**Finding a target density among crystals that contain sulfur**

Among 9 crystals that contain sulfur, we look for a density of 5.934 g/cm³, within 0.100 g/cm³. Calculations with PBEsol in VASP 6.6.1 test the candidates one after another. Known beforehand is the mean atomic mass of each candidate:

<table>
<tr><th>candidate</th><th>structure</th><th>mean atomic mass (u)</th></tr>
<tr><td>Au2HgSnTe2S2</td><td>Fmm2</td><td>129</td></tr>
<tr><td>Zn4TeSe2S</td><td>P-42m</td><td>72</td></tr>
<tr><td>Mg3Hg2S5</td><td>I-4m2</td><td>63</td></tr>
<tr><td>TaVS5</td><td>Pm</td><td>56</td></tr>
<tr><td>Hf2SN2</td><td>P6_3/mmc</td><td>83</td></tr>
<tr><td>Cs2Y2S3O</td><td>Pm</td><td>69</td></tr>
<tr><td>Cu4SeSO2</td><td>P2_1</td><td>50</td></tr>
<tr><td>CdCuS2</td><td>C2/m</td><td>60</td></tr>
<tr><td>RbKS3</td><td>Cmc2_1</td><td>44</td></tr>
</table>

Among crystals that contain sulfur, a higher mean atomic mass mostly goes with a higher density. Earlier results show this. We use it to pick the next candidate.

We start with Cs2Y2S3O. The result is 4.447 g/cm³.

That is too low. So a crystal with a higher mean atomic mass comes next: Hf2SN2, whose mean atomic mass is 83 u. It gives 10.010 g/cm³.

Draw a straight line through the last two results. It reaches the target near a mean atomic mass of 73 u. The closest remaining candidate is Zn4TeSe2S (72 u), which gives 5.251 g/cm³.

After three runs, no match has turned up. The guiding rule, together with these results, places the wanted mean atomic mass between 72 u and 83 u. No candidate left to try lies inside that window. Of all the crystals computed, Zn4TeSe2S came nearest, with 5.251 g/cm³.